### Finding the pressure that gives SiO2 (P4_12_12) a chosen Young's modulus

For SiO2 (P4_12_12), we look for the pressure at which the Young's modulus equals 68.02 GPa within 2.00 GPa. Each run uses PBEsol in VASP 6.6.1. The setting must come from the list 0, 1.5, 3 and 6 GPa, as these are the only values at which a run is possible.

We begin at 3 GPa and obtain 76.67 GPa. The result lies above the target. Since a single run does not show the direction, we try 1.5 GPa next and obtain 67.13 GPa. With this value inside the tolerance, the search stops. It takes two runs in all. To reach exactly 68.02 GPa, interpolation between the runs suggests about 1.64 GPa.